A sequence of runs with PET-OMat-S+D3(BJ) in UPET is carried out to identify the pressure at which the volume per atom of CsLiCoF4 (P4/mmm) equals 15.394 Å³ within 0.080 Å³. The settings considered here are restricted to 0, 1.5, 3 and 4.5 GPa.

The search is begun at 0 GPa, where 16.505 Å³ is found. It is known that pressure lowers the volume per atom. With the current value too high, the calculation was therefore repeated at 1.5 GPa, which yielded 15.893 Å³. From a straight line through the two most recent results, the target is expected at about 2.7 GPa. The run is made at 3 GPa, the nearest available setting, and gives 15.338 Å³. The result is therefore sufficiently close to the target of 15.394 Å³, and no further runs were needed.

For reference, the runs discussed above are collected in the table below in the sequence in which they were carried out.

| pressure (GPa) | volume per atom (Å³) |
|---|---|
| 0 | 16.505 |
| 1.5 | 15.893 |
| 3 | 15.338 |